The aim is to find the biaxial strain in the (001) plane that brings the mean nearest-neighbour distance of Ni2SiGe (P2_1/m) to 2.2981 Å, within 0.0010 Å. This is done by a sequence of calculations with PBEsol in VASP 6.6.1. The settings open to calculation are restricted to -2, -1, 0, +1 and +2 %.

The first run, at 0 %, gives 2.2917 Å. Because the current result is too low and stretching a crystal usually moves its atoms apart, the search proceeds to +1 %. The value found there is 2.2988 Å. The deviation from the target of 2.2981 Å is within the tolerance, so the search stops here, after two runs in all.